### Thickness of a film with (100) faces needed for a given electron affinity of HfO2 (P4_2/nmc)

The question is at which thickness of a film with (100) faces the electron affinity of HfO2 (P4_2/nmc) reaches 1.16 eV, within 0.01 eV. Calculations with PBE0@PBE in GPAW answer it. The structures used here come from an earlier relaxation with PBEsol. Runs are available only at 3.6, 5.3, 7.1 and 8.9 Å.

Run one is at 5.3 Å and gives 1.28 eV.

This is above the target. A second run at 8.9 Å is needed to see the trend. It gives 1.05 eV.

Since the target is between the results at 5.3 Å and 8.9 Å, the next run is at 7.1 Å. It gives 1.16 eV.

This is within the tolerance of the target, so the search stops.